We looked for the strain along [010] under uniaxial stress that brings the transverse strain of WMo (Amm2) to -0.19 %, with a tolerance of 0.04 %, using PET-OMat-S in UPET 0.3.1. Only the settings -1.5, -0.75, +0.75 and +1.5 % were possible for the runs.

The first run, at +1.5 %, gives -0.38 %. Our current value is too low. From physics we expect that a crystal that is stretched in one direction usually shrinks across it. Following that, we chose -0.75 %, and it gave 0.21 %. A linear estimate based on the last two runs gives about +0.78 %. We ran +0.75 %, as close to that as possible, and obtained -0.19 %. This is close enough to -0.19 %, and we are done after three runs.